Calculations with r2SCAN in VASP are used to answer one question: at which pressure does Ta3NbCN3 (Cm) reach a lattice parameter a of 13.16 Å, within 0.01 Å? Not every setting can be computed. The runs are limited to 0, 3, 6 and 12 GPa.

Our first run is at 12 GPa. It yields 13.07 Å. Here the result is too low. Since pressure usually shortens the lattice parameters, we can tell where to look rather than guess. The next run uses 6 GPa, and it yields 13.13 Å. Following the straight line through the last two runs leads to about 3.0 GPa. So the next run is at 3 GPa, which yields 13.16 Å. This is within the tolerance of the target, so the search ends after three runs.